We search 10 crystals that contain manganese for one with a volume per atom of 14.44 Å³, allowing 0.10 Å³ either way. Each candidate is calculated on its own, with TPSS in VASP 6.6.1. We already have the mean atomic mass for all candidates, as listed here:

| candidate | mean atomic mass (u) |
|---|---|
| MnPt3 (Cu3Au type) | 160.04 |
| MnGaNi2 (Heusler) | 60.51 |
| MnRh2Sn (Heusler) | 94.87 |
| MnGaPd2 (Heusler) | 84.38 |
| MnNiP (P-62m) | 48.20 |
| MnAlNi2 (Heusler) | 49.83 |
| MnAg2Sn (Heusler) | 97.35 |
| MnAlCu2 (Heusler) | 52.25 |
| MnGaNi2 (I4/mmm) | 60.51 |
| Mn2CoNi (P4/mmm) | 56.88 |

Earlier results tell us something useful about crystals that contain manganese: when the mean atomic mass is higher, the volume per atom is mostly larger as well. This guides which candidate we pick.

For Mn2CoNi, the first one we try, the volume per atom is 11.79 Å³. The value is below the target. We move to a higher mean atomic mass and pick MnAg2Sn, with 97.35 u, which gives 18.06 Å³. Following a straight line through the two latest results, we want a mean atomic mass near 73.98 u. MnGaPd2, with 84.38 u, is the closest one left. It gives 14.47 Å³. This is the one we were after, with the target of 14.44 Å³ met, and the search ends after three runs.